Finding the strain along [110] under uniaxial stress that gives Pt6PbSb (P4/mmm) a target transverse strain

For Pt6PbSb (P4/mmm), find the strain along [110] under uniaxial stress that gives a transverse strain of -0.32 %, within 0.06 %. Method RPBE, program SIESTA 5.4.2. Runs are possible only at -1.5, -0.75, +0.75 and +1.5 %.

First run at -1.5 %: 0.61 %.

The value is too high. Since a crystal that is stretched in one direction usually shrinks across it, the next setting is -0.75 %, which gives 0.30 %.

The last two points, joined by a straight line, give about +0.75 %. Closest available is +0.75 %, giving -0.31 %.

This is within tolerance, and the search ends after three runs.